The task is to pick from 14 crystals that contain silver the one whose elastic constant C13 is 114 GPa, to within 3 GPa. Each candidate in turn is calculated with PBEsol, using the unnamed plane-wave code. We already know the formation energies from earlier calculations. They are:

<table>
<tr><th>candidate</th><th>structure</th><th>formation energy (eV/atom)</th></tr>
<tr><td>AgAuSn</td><td>I4/mmm</td><td>-0.13</td></tr>
<tr><td>Al3Cu2Ag</td><td>P4/mmm</td><td>-0.12</td></tr>
<tr><td>CuAg3</td><td>I4/mmm</td><td>0.08</td></tr>
<tr><td>V2AgSb3</td><td>P-4m2</td><td>0.04</td></tr>
<tr><td>ThLaAg4</td><td>P6/mmm</td><td>-0.21</td></tr>
<tr><td>GaAgTe2</td><td>I-42d</td><td>-0.23</td></tr>
<tr><td>TlAgHg2Te4</td><td>I-42m</td><td>-0.10</td></tr>
<tr><td>AgAu2Sn</td><td>P4/mmm</td><td>-0.10</td></tr>
<tr><td>Mn6AlAgC2</td><td>P4/mmm</td><td>-0.07</td></tr>
<tr><td>CdCuAgSiS4</td><td>I-4</td><td>-0.51</td></tr>
<tr><td>Al3CuAg</td><td>P3m1</td><td>-0.07</td></tr>
<tr><td>KNa2AgO2</td><td>I4mm</td><td>-1.00</td></tr>
<tr><td>Rb2AgPdF6</td><td>I4/mmm</td><td>-1.88</td></tr>
<tr><td>Al3CoAg</td><td>P3m1</td><td>-0.30</td></tr>
</table>

Earlier results for crystals that contain silver link the two properties: a higher formation energy usually means a higher elastic constant C13. We use this to choose.

The first candidate is Rb2AgPdF6. Its elastic constant C13 comes out as 32 GPa. This lies below the target. We move to a higher formation energy and pick CdCuAgSiS4 (-0.51 eV/atom). It gives 66 GPa. That is too low. So we take a crystal with a higher formation energy: CuAg3, at 0.08 eV/atom. It gives 114 GPa. So this crystal is the one. The search took three runs.